The aim is to find the strain along [0001] under uniaxial stress that brings the volume per atom of MgCdSn2O6 (R3) to 11.968 Å³ with a tolerance of 0.020 Å³. Calculations are carried out at the PET-OMAD-S+D3(BJ) level in UPET 0.3.1. The search is restricted to the discrete settings 0, +1.5, +3 and +4.5 %.

Starting at 0 %, we obtain 11.869 Å³.

The result to date is too low. It is established that stretching a crystal usually gives it more volume, so the search continues with +1.5 %, for which a value of 11.974 Å³ is obtained. The search is complete: +1.5 % gives 11.974 Å³, meeting the target after two runs.